Strain along [001] under uniaxial stress as a handle on the volume per atom of ScS (rock salt)

For ScS (rock salt), the task is to tune the strain along [001] under uniaxial stress until the volume per atom is 17.887 Å³ to within 0.020 Å³. The calculations were done with r2SCAN in the unnamed plane-wave code. Only 0, +0.8, +1.6 and +2.4 % are available as settings for the runs, so intermediate values can't be checked directly.

At 0 %, the first calculation comes out at 17.668 Å³. The current value is too low, and stretching a crystal usually gives it more volume. That makes +0.8 % the sensible next step. It gave 17.774 Å³. Going by a straight line through the previous two points, the target should be near +1.65 %. At +1.6 %, the nearest setting on offer, the result is 17.881 Å³. That's within the tolerance, so the search is done.

Here are all the runs described above, in the order I ran them:

\begin{tabular}{lr}
\hline
strain (\%) & volume per atom (Å³) \\
\hline
0 & 17.668 \\
0.8 & 17.774 \\
1.6 & 17.881 \\
\hline
\end{tabular}